Which of 10 crystals of three elements has an elastic constant C12 of 31 GPa, within 3 GPa? We calculate the elastic constant C12 one candidate at a time with PBEsol in Quantum ESPRESSO 7.5.

The table lists the volume per atom of each candidate from earlier calculations.

| candidate | structure | volume per atom (Å³) |
|---|---|---|
| Zn2TeS | P3m1 | 23.430 |
| YInN2 | I4_1/amd | 13.483 |
| AlInP2 | P-4m2 | 22.751 |
| KLiTe | P6_3/mmc | 30.026 |
| MgCdSe2 | R-3m | 21.392 |
| Cs3NbO8 | I-42m | 18.438 |
| YScN2 | P4/mmm | 12.830 |
| YInAg2 | Heusler | 20.324 |
| CsAu3Se2 | P-3m1 | 29.414 |
| SrAl2Te4 | I422 | 31.873 |

For crystals of three elements, those with a larger volume per atom mostly have a lower elastic constant C12. We use this to choose the next candidate.

The first candidate is YInN2. Its elastic constant C12 comes out as 87 GPa.

Since the result is too high, the next candidate has a larger volume per atom: Zn2TeS, at 23.430 Å³, giving 44 GPa.

The value is above the target. We move to a larger volume per atom and try CsAu3Se2 (29.414 Å³), which gives 11 GPa.

The search ends without a match. The results so far and the search rule point to a volume per atom between 23.430 Å³ and 29.414 Å³. No untried candidate lies in that range. The closest result was for Zn2TeS, at 44 GPa.